## Setting the mean nearest-neighbour distance of MnSb (NiAs type) by adjusting the share of Sb replaced by As

At which share of Sb replaced by As does the mean nearest-neighbour distance of MnSb (NiAs type) come to 2.5982 Å, within 0.0100 Å? This is determined here with PET-OMat-S calculations carried out in UPET 0.3.1. It should be kept in mind that the runs are restricted to the settings 0, 25, 50, 75 and 100 %.

The initial run is made at 0 % and gives 2.7427 Å.

With the first run at an extreme setting and its value too high, all remaining choices lay on one side. Of these, 25 % was taken next. Its result was 2.6576 Å.

A straight line through the last two results reaches the target at about 42 %. The nearest available setting is 50 %, which gives 2.6000 Å.

This is within the tolerance, and the search ends here after three runs.